Below, the thickness of a film with (110) faces is varied for LiF (rock salt) until its band gap lies within 0.020 eV of 6.808 eV. The calculations were done in GPAW 26.7.0 with rSCAN. Calculations are available only at the following settings: 4.3, 7.2, 10.1 and 12.9 Å.

The search begins with a run at 4.3 Å. The result is 6.449 eV. With the first run at the edge of the range and its value too low, there is just one direction left. We continue with 10.1 Å and obtain 6.864 eV.

The target lies between the results at 4.3 Å and 10.1 Å, so the next run is at 7.2 Å, between the two. It gives 6.812 eV. This is within the tolerance, so the search stops here.

The runs described so far are summarised below, in the order in which they were made.

```json
[
  {"thickness (Å)": 4.3, "band gap (eV)": 6.449},
  {"thickness (Å)": 10.1, "band gap (eV)": 6.864},
  {"thickness (Å)": 7.2, "band gap (eV)": 6.812}
]
```